### Search over biaxial strain in the (010) plane for a prescribed density of VMo3S8 (Pmm2)

This search determines the biaxial strain in the (010) plane that brings the density of VMo3S8 (Pmm2) to 4.85 g/cm³, within 0.01 g/cm³. Calculations use PBE+D3(BJ) and are performed in the unnamed plane-wave code. Runs are available only at the following settings: -0.5, 0, +0.5 and +1 %.

Run 1, at -0.5 %: 4.89 g/cm³. The current result is too high. It is known that stretching a crystal usually lowers its density. Accordingly, +0.5 % is chosen next. Result: 4.81 g/cm³.

Assuming a linear dependence between the last two runs gives 0.00 %. The closest setting available, 0 %, yields 4.85 g/cm³. This value lies within the tolerance around the target of 4.85 g/cm³, so the search stops here.